The runs below search for the share of Zn replaced by Ag that gives LiZn3 (P6_3/mmc) a lattice parameter a of 5.5458 Å, allowing 0.0020 Å either way. They were done with MACE-MPA-0 in MACE. The settings covered by the runs are 0, 5.56, 8.33 and 16.67 %. No other settings can be checked with this data.

A first run is made at 5.56 %. It gives 5.5391 Å. This is too low. With one run it is not yet clear which way to go, so a second run is made at 16.67 %. It gives 5.5645 Å. Following a straight line through the two most recent runs, the target would be met at roughly 8.5 %. At 8.33 %, the nearest setting, the result is 5.5466 Å. This is within the tolerance, and the search ends after three runs.